**Selection of a crystal with a target transverse speed of sound from crystals of three elements**

The aim is to identify which of 12 crystals of three elements has a transverse speed of sound of 1.242 km/s within 0.080 km/s. Candidates are calculated one after another with MACE-MPA-0 in MACE.

Values of volume per atom from earlier calculations are given for each candidate in the following table.

| candidate | structure | volume per atom (Å³) |
|---|---|---|
| LaNiPd4 | Cmmm | 18.17 |
| CuAu2Sn3 | P-6m2 | 22.38 |
| Ti2SiC | Pmm2 | 13.38 |
| FeCoPt | P3m1 | 13.25 |
| HfSi5N8 | Pm | 11.51 |
| In2AsP | R-3m | 22.22 |
| AlGa2N3 | Cmc2_1 | 11.36 |
| TaFeO4 | P2_1/c | 11.51 |
| Zr3Ta5N8 | Amm2 | 11.20 |
| Y6MoO12 | R-3 | 13.95 |
| TiVC | R3m | 11.99 |
| MnCo2Sb | Heusler | 13.46 |

Candidates are selected using a trend found in earlier results for crystals of three elements: those with a larger volume per atom mostly have a lower transverse speed of sound.

The search starts with Y6MoO12, which gives 3.426 km/s. This result is above the target, so a crystal with a larger volume per atom is taken next: CuAu2Sn3, whose volume per atom is 22.38 Å³. It gives 1.285 km/s. This is within the tolerance around the target of 1.242 km/s, so this crystal is the one sought. The search is ended after two runs.